This section traces a search for the biaxial strain in the (10-10) plane at which the mean nearest-neighbour distance of Ga2AsN (P3m1) equals 2.0890 Å, within 0.0006 Å, based on PET-OMAD-S calculations performed in UPET. No settings other than -1, -0.5, 0, +0.5 and +1 % were considered in the runs.

Starting at 0 %, the result is 2.0930 Å. The current value is too high, and the physics offers a clear guide here: stretching a crystal usually moves its atoms apart. Following this, the search turns to -1 %, where the value is 2.0825 Å.

From a linear estimate based on the last two runs, the target should lie near -0.38 %. A run at the nearest available setting, -0.5 %, gives 2.0887 Å. The run at -0.5 % gives 2.0887 Å, which meets the target of 2.0890 Å. In total, three runs were needed.